# Adjusting biaxial strain in the (110) plane to reach a target band gap for Ge (diamond)

Which biaxial strain in the (110) plane gives Ge (diamond) a band gap of 0.721 eV, within 0.006 eV? Each run is an HSE06 calculation in VASP 6.6.1. The calculations used structures previously relaxed with r2SCAN. Only the settings -1.5, -1, -0.5 and 0 % are open for runs.

At 0 % the calculation gives 0.795 eV. The first run used a setting at one end of the available range, and its value came out too high. Only settings on one side remain, so the next run uses −0.5 %. It gives 0.762 eV.

The last two points put the target near −1.12 % on a straight line. Run at −1 %, the nearest available, gives 0.722 eV. Within tolerance at −1 % (0.722 eV). Total: three runs.

The table gives every run in the order it was carried out.

| strain (%) | band gap (eV) |
|---|---|
| 0 | 0.795 |
| −0.5 | 0.762 |
| −1 | 0.722 |